# Target band gap for Al2SbAs (R3m): scan of biaxial strain in the (10-10) plane

Sought: the biaxial strain in the (10-10) plane at which Al2SbAs (R3m) has a band gap of 1.51 eV, within 0.02 eV. Calculations with PBE0@PBE in GPAW. Structures were relaxed beforehand with PBEsol. Runs are possible only at 0, +0.8, +1.6 and +2.4 %.

The first run, at 0 %, gives 1.71 eV. +1.6 % is tried next, as the first run, made at the outermost setting, came out too high and left settings on one side only. Result: 1.50 eV.

The search is complete after two runs, as this result lies within tolerance. Exactly 1.51 eV lies at about +1.524 %, interpolated between runs.